The biaxial strain in the (001) plane at which the volume per atom of Mg6SnTe3S4 (Immm) reaches 22.221 Å³, within 0.020 Å³, was sought by calculations at the PBEsol level with VASP. Runs are available at -0.5, 0, +0.5 and +1 % only.

At 0 %, a value of 22.063 Å³ was obtained in the first run. So far the result is too low. It is known that stretching a crystal usually gives it more volume. Accordingly, +0.5 % is chosen as the next setting, and 22.220 Å³ is obtained. This lies within the tolerance, and the search is ended.